# Setting the uniaxial stress of ZrTi2N3 (P-3m1) through the strain along [0001] under uniaxial stress

At what strain along [0001] under uniaxial stress does the uniaxial stress of ZrTi2N3 (P-3m1) come to 4.9 GPa, within 0.5 GPa? The runs below, done with PBE in VASP, answer this. Keep in mind that we can run it at -1.5, -0.75, +0.75 and +1.5 %, and at no other setting.

The first run was at -0.75 %, with a result of -2.6 GPa.

Up to now the value is too low. It is known that more stretching needs more tensile stress. Following that, the search moves on to +1.5 %, where the result is 5.1 GPa. That meets the target within the tolerance, so there was no need to go further. In all, the search used two runs.